## Finding the share of Pt replaced by Pd that gives CrPt3 (Cu3Au type) a target maximum atomic spin moment

We look for the share of Pt replaced by Pd at which CrPt3 (Cu3Au type) has a maximum atomic spin moment of 3.25 μB, within 0.01 μB, using r2SCAN calculations in the unnamed plane-wave code. Calculations are available only at the following settings: 0, 33.3, 50, 83.3 and 100 %.

The first run, at 100 %, gives 3.44 μB. Starting at an extreme setting gave a value above the target. The remaining candidates therefore all lie on one side, and 83.3 % is tried next. The result is 3.40 μB. A straight line through the last two runs reaches the target at about 21 %. The nearest available setting is 33.3 %, which gives 3.24 μB. Here the result meets the tolerance, and the search ends.